# Tuning the lattice thermal conductivity at 300 K of AlCuO2 (R-3m) through the strain along [11-20] under uniaxial stress

This study searches for the strain along [11-20] under uniaxial stress that brings the lattice thermal conductivity at 300 K of AlCuO2 (R-3m) to 58.9 W/(m K), to within 0.4 W/(m K), using PBEsol calculations in VASP. Runs can be performed at -0.75, 0, +0.75 and +1.5 %, and at no settings in between.

A first calculation at 0 % returns 60.8 W/(m K).

The value is above the target. Since one run alone does not indicate the direction, a second calculation follows at +1.5 %, yielding 55.9 W/(m K).

A straight line through the last two runs reaches the target at about +0.58 %. The nearest available setting is +0.75 %, which gives 58.8 W/(m K).

The value is close enough to the target, and the search ends after three runs.

The runs discussed above are summarized below, listed in the sequence in which they were made.

| strain (%) | lattice thermal conductivity at 300 K (W/(m K)) |
|---|---|
| 0 | 60.8 |
| 1.5 | 55.9 |
| 0.75 | 58.8 |